Screening of crystals of 5 elements for band gap

For 9 crystals of 5 elements, the question is which one reaches a band gap of 3.170 eV within 0.100 eV. One candidate after another is calculated with SCAN, using GPAW 26.7.0. For the relaxation of the structures, which was done first, PBEsol was used. The table below gives the mean atomic mass of each candidate, which is available in advance.

| candidate | structure | mean atomic mass (u) |
|---|---|---|
| KSrGeO3F | P-6m2 | 38 |
| BaSrHfTiO6 | I-4 | 55 |
| BaSrTiSnO6 | I-4 | 49 |
| Al2GaIn3As3P3 | Cm | 65 |
| Ga4In4TeSe6S | Amm2 | 86 |
| KSrCO3F | P-6m2 | 29 |
| ScAlGaInS6 | Cm | 45 |
| BaSrHfTiO6 | Pmm2 | 55 |
| KSrSiO3F | P-6m2 | 32 |

Guided by earlier results for crystals of 5 elements, in which a higher mean atomic mass mostly came with a smaller band gap, the search picks its candidates accordingly. First in line is ScAlGaInS6. Its calculated band gap is 1.786 eV. The value is below the target. Moving to a lower mean atomic mass, the search turns to KSrSiO3F (32 u), which gives 3.385 eV. Joining the last two results by a straight line gives a mean atomic mass of roughly 34 u for the target. With a mean atomic mass of 38 u, KSrGeO3F is the closest of those left, and its result is 3.180 eV. In total three runs were needed to find the crystal that was looked for.